## Searching crystals of space group C2/m that contain selenium for one with the wanted mean nearest-neighbour distance

I went looking among 17 crystals of space group C2/m that contain selenium for one with a mean nearest-neighbour distance of 2.7508 Å (tolerance 0.0090 Å), running the unnamed code with r2SCAN+D3(BJ) on one candidate after another.

Here are the candidates with their mean atomic mass, which I had beforehand:

| candidate | mean atomic mass (u) |
|---|---|
| ZrSn2Se2S4 | 68.31 |
| Zr3Se2S4 | 62.21 |
| Al2Se5 | 64.12 |
| Nb2PdSe2S4 | 64.27 |
| SbSe2 | 93.23 |
| Sn2SeS3 | 68.76 |
| ZrHfV2Se8 | 83.61 |
| GeSeS | 61.22 |
| HfSn3Se2S6 | 73.74 |
| Sb2As2Te3Se3 | 101.31 |
| Sb2Se3 | 96.09 |
| Ga2SeS4 | 49.52 |
| HfTiSe4 | 90.37 |
| Sc2Se3 | 65.37 |
| AlSe | 52.98 |
| ZrSeS | 67.42 |
| HfSnSeS3 | 78.73 |

For crystals of space group C2/m that contain selenium, previous results suggest that a higher mean atomic mass tends to mean a larger mean nearest-neighbour distance, and I picked candidates accordingly. The first crystal I calculated was ZrSeS, which gave 2.5962 Å. That was too low. I tried HfTiSe4 next, with a mean atomic mass of 90.37 u, which is higher, and found 2.5849 Å. The result for HfTiSe4 moved away from the target, against the rule of thumb, so the mean atomic mass clearly isn't all that counts. I carried on with the search. As the last result was too low, the search moved to a higher mean atomic mass and took Sb2As2Te3Se3 (101.31 u), giving 2.7468 Å. So this one fits, and I did not need to look further.